This search looks for a shear modulus of 75.72 GPa, within 1.00 GPa, among 9 crystals with the cubic perovskite structure that contain oxygen. Each candidate is calculated in turn with MACE-MPA-0+D3(BJ) in MACE.

For each candidate, the formation energy is known from previous calculations. These values are shown below.

| candidate | formation energy (eV/atom) |
|---|---|
| CaTiO3 | -3.317 |
| PbZrO3 | -2.592 |
| GaBiO3 | -1.607 |
| YAlO3 | -3.459 |
| BaTiO3 | -3.314 |
| MgTiO3 | -2.696 |
| LaGaO3 | -2.895 |
| SrTiO3 | -3.390 |
| CaZrO3 | -3.294 |

Among crystals with the cubic perovskite structure that contain oxygen, those with a higher formation energy mostly have a lower shear modulus, according to earlier results. The search uses this trend. Our first candidate, SrTiO3, yields 113.34 GPa. This exceeds the target. The next candidate has a higher formation energy. We choose PbZrO3, with -2.592 eV/atom, which yields 76.39 GPa. This crystal is therefore the one sought, and the search ends.